# Finding a target elastic constant C33 among crystals of space group R-3

Among 14 crystals of space group R-3, we seek one whose elastic constant C33 is 237 GPa, to within 9 GPa. Runs in UPET 0.3.1 with PET-OMat-S give the elastic constant C33 candidate by candidate.

Each candidate already has a calculated volume per atom. The values are these:

| candidate | volume per atom (Å³) |
|---|---|
| Ti2AlFeO6 | 10.705 |
| Li2TaPO6 | 9.117 |
| VTlO3 | 24.963 |
| AlNiO3 | 9.306 |
| NiCu5Sn6 | 18.986 |
| MnNiC2O6 | 10.033 |
| ScAlCl6 | 23.308 |
| ZnCdC2S6 | 19.234 |
| FeNi3S8 | 14.336 |
| ZnGeO3 | 10.340 |
| RbAlC2O6 | 12.631 |
| Al10CoW | 15.136 |
| ZnNiC2O6 | 9.567 |
| MgNi4S6 | 14.808 |

For crystals of space group R-3, earlier results link a larger volume per atom to a lower elastic constant C33 in most cases. The search uses this to pick candidates.

1. The search begins with VTlO3, whose elastic constant C33 is 29 GPa.
2. That is too low, so the next candidate has a smaller volume per atom: RbAlC2O6, at 12.631 Å³. It gives 62 GPa.
3. The value is too low. Next comes Li2TaPO6, with a smaller volume per atom of 9.117 Å³, and it gives 325 GPa.
4. From a straight line through the last two points, the target falls at a volume per atom of about 10.293 Å³. We take ZnGeO3 (10.340 Å³), the nearest one left, and get 242 GPa.

The result matches the target of 237 GPa within the tolerance. This is the crystal the search looks for.